Using PBEsol in the unnamed code, we calculate the volume per atom of Cs2InSbBr6 (Fm-3m) at several values of the biaxial strain in the (111) plane until it reaches 37.85 Å³, within 0.02 Å³. Calculations are available only at -3, -2, -1 and 0 %, so the answer has to be chosen from among these settings.

The first run, at 0 %, gives 38.08 Å³. The result up to now is too high. It is known that stretching a crystal usually gives it more volume, so the setting should be changed in that sense, and we therefore try -2 %, obtaining 37.75 Å³. A linear estimate based on the last two runs gives about -1.4 %. The nearest possible setting, -1 %, yields 37.86 Å³. This meets the target of 37.85 Å³ within the tolerance, which ends the search.